**Screening of crystals that contain indium by minimum direct gap**

The question addressed was which of 13 crystals that contain indium would have a minimum direct gap of 2.1 eV with a tolerance of 0.1 eV. Calculations with LAK in VASP were performed on one candidate at a time. The crystal structures had been relaxed beforehand with r2SCAN. The candidates are listed below together with their mean atomic mass, which was known in advance.

<table>
<tr><th>candidate</th><th>structure</th><th>mean atomic mass (u)</th></tr>
<tr><td>Lu2Sc2Ga2InN7</td><td>Imm2</td><td>57</td></tr>
<tr><td>Al3In2B3N8</td><td>Pm</td><td>28</td></tr>
<tr><td>GaInSb2</td><td>Pmn2_1</td><td>107</td></tr>
<tr><td>La2Sc2Ga2InN7</td><td>Imm2</td><td>51</td></tr>
<tr><td>ZnAlInO4</td><td>Imma</td><td>39</td></tr>
<tr><td>GaInAu2O4</td><td>C2/m</td><td>80</td></tr>
<tr><td>NbInO4</td><td>P2/c</td><td>45</td></tr>
<tr><td>ScInN2</td><td>C2/m</td><td>47</td></tr>
<tr><td>AlIn4As5</td><td>R3m</td><td>86</td></tr>
<tr><td>ScAlIn2N4</td><td>I-4m2</td><td>45</td></tr>
<tr><td>InSb</td><td>zinc blende</td><td>118</td></tr>
<tr><td>GaIn3Se4</td><td>I-42m</td><td>91</td></tr>
<tr><td>AlIn5As4P2</td><td>Pmm2</td><td>80</td></tr>
</table>

For crystals that contain indium, previous results indicated that the mean atomic mass and the minimum direct gap mostly moved in opposite directions, those with a higher mean atomic mass having a smaller minimum direct gap. This informed the selection.

NbInO4 was calculated first, and its minimum direct gap was found to be 4.0 eV.

As the value exceeded the target, the next candidate was GaIn3Se4, whose mean atomic mass was higher at 91 u. The result was 0.4 eV.

The value lay below the target, so the search moved to a lower mean atomic mass. For La2Sc2Ga2InN7, with 51 u, the calculation gave 1.0 eV.

As the value fell short of the target, the next candidate was ScInN2, whose mean atomic mass was lower at 47 u. The result was 2.1 eV.

This crystal matched the target of 2.1 eV, and the search ended after four runs.